**Finding a crystal with a specified band gap among crystals that contain selenium**

The goal is a crystal with a band gap of 1.4 eV, within 0.1 eV. The candidates are 14 crystals that contain selenium. We compute them one after another with HSE06@PBE in GPAW. Structural relaxation preceded these calculations and used PBE. The table below lists the known mean atomic mass of each candidate.

| candidate | structure | mean atomic mass (u) |
|---|---|---|
| Be2TeSe | P-4m2 | 56.15 |
| Sn3Se2O4 | C2 | 64.23 |
| Zn4TeSe3 | Cm | 78.25 |
| Rb2Se5 | P2_12_12_1 | 80.83 |
| Li6Hf2Se7 | C2/c | 63.43 |
| Mg4CdSe4S | Imm2 | 55.76 |
| ZnCd5Se6 | R3 | 91.77 |
| Cd4TeSe3 | Amm2 | 101.77 |
| ZnAlInSe4 | I-4 | 74.72 |
| GeSe4C | Cc | 66.75 |
| Cd2SeSO8 | Amm2 | 38.65 |
| Mg2Zn2SeS3 | Pm | 44.32 |
| Cd3Se2S | Cm | 87.87 |
| Zn2Cd2SeS3 | Pm | 66.34 |

In earlier results for crystals that contain selenium, a higher mean atomic mass usually accompanies a smaller band gap. Candidates are chosen with this in mind. We compute Mg4CdSe4S first and obtain 3.0 eV. This exceeds the target. The next candidate has a higher mean atomic mass. We choose ZnCd5Se6, with 91.77 u, which yields 1.4 eV. The search is complete after two runs, as this crystal meets the target within the tolerance.